### Choice of pressure for a required lattice parameter c in GaInTe2 (I4/mcm)

The lattice parameter c of GaInTe2 (I4/mcm) depends on the pressure. Target: 6.696 Å, tolerance 0.008 Å. Each run is a HISS+SOC calculation in the unnamed plane-wave code. The calculations cover 0, 1, 2 and 4 GPa. No other settings are available.

The first run is at 4 GPa. It gives 6.630 Å. It is known that pressure usually shortens the lattice parameters. The value is too low, so 1 GPa is the next setting. It gives 6.729 Å.

A straight line through the last two runs reaches the target at about 2.0 GPa. The nearest available setting is 2 GPa. It gives 6.691 Å. The result is close enough to 6.696 Å. The search ends here, after three runs.